**Finding a crystal with a set ionisation energy among films with (11-20) faces that contain phosphorus**

We searched 13 films with (11-20) faces that contain phosphorus for an ionisation energy of 5.888 eV within 0.030 eV, running HSE06@PBE in GPAW on one candidate at a time. Structural relaxation had been done separately, with PBE.

The table below lists the band gap of each candidate from earlier calculations.

```
candidate,crystal structure,film,band gap (eV)
AlB2AsP2(11-20),P3m1,8.7 Å,1.215
GaP(11-20),wurtzite,9.7 Å,2.268
AlB2SbP2(11-20),P3m1,7.2 Å,0.965
Al4Ga6Sb5P5(11-20),–,"9 Å, P at the surface",0.956
AlInAsP(11-20),R3m,8.2 Å,1.982
AlGaIn2P4(11-20),P3m1,10.1 Å,2.172
Ga2SbP(11-20),–,"8 Å, Sb at the surface",1.827
GaAlP2(11-20),R3m,9.7 Å,1.728
AlBPN(11-20),P3m1,11.1 Å,2.271
Al2SbP(11-20),R3m,4.1 Å,2.533
Ga3InP4(11-20),P3m1,4.0 Å,2.681
B2PN(11-20),P3m1,7.2 Å,1.883
AlGa2P3(11-20),P3m1,7.8 Å,2.040
```

We relied on a trend seen earlier for films with (11-20) faces that contain phosphorus, where those with a larger band gap mostly also had a higher ionisation energy.

1. First, Ga2SbP(11-20) was calculated and gave 5.283 eV.
2. The value fell short of the target, so we moved to a larger band gap and took Ga3InP4(11-20) (2.681 eV), which gave 6.208 eV.
3. A linear estimate from the last two results gave a band gap of about 2.386 eV. The closest remaining candidate was AlBPN(11-20) (2.271 eV), which gave 5.417 eV.
4. The linear estimate pointed to a band gap of about 2.515 eV. Among the remaining candidates, Al2SbP(11-20) was nearest with 2.533 eV, and it gave 5.915 eV.

This was the crystal being looked for, and the search ended there.